### Finding the pressure that gives LiCuS (half-Heusler) a desired band gap

At which pressure does the band gap of LiCuS (half-Heusler) come to 1.66 eV, within a tolerance of 0.02 eV? To answer this, a series of PBEsol+D3(BJ) calculations was run in SIESTA 5.4.2. Calculations are available only at 0, 4, 8 and 12 GPa, so the answer can be given only in terms of these settings.

The first run, at 0 GPa, gives 1.22 eV. The opening run used a setting at the limit of the range, and its value turned out to be too low. This left only one side of the range open, so the search moved on to 4 GPa, where the value was 1.37 eV. The last two runs, joined by a straight line, suggest that the target lies at about 11.7 GPa. The next run therefore uses 12 GPa, the nearest setting available, and gives 1.65 eV. This falls within the tolerance around the target of 1.66 eV, so the search closes after three runs.